## ZnSe (zinc blende): choosing the biaxial strain in the (001) plane to obtain a given mean nearest-neighbour distance

The question is at which biaxial strain in the (001) plane the mean nearest-neighbour distance of ZnSe (zinc blende) reaches 2.464 Å, to within 0.001 Å. Calculations with ABINIT at the PBEsol level are used to answer it. Calculations are, however, available only at 0, +1.2, +2.4 and +3.6 %, so the answer must be drawn from these settings alone.

The first run, at 0 %, gives 2.439 Å. It is known that stretching a crystal usually moves its atoms apart. As the result obtained so far is too low, the search moves accordingly to +2.4 %, where the value is 2.455 Å.

A linear estimate from the last two points places the target near +3.7 %, so the next run is at +3.6 %, the closest setting available. It gives 2.463 Å. This agrees with the target of 2.464 Å to within the tolerance, and the search ends after three runs.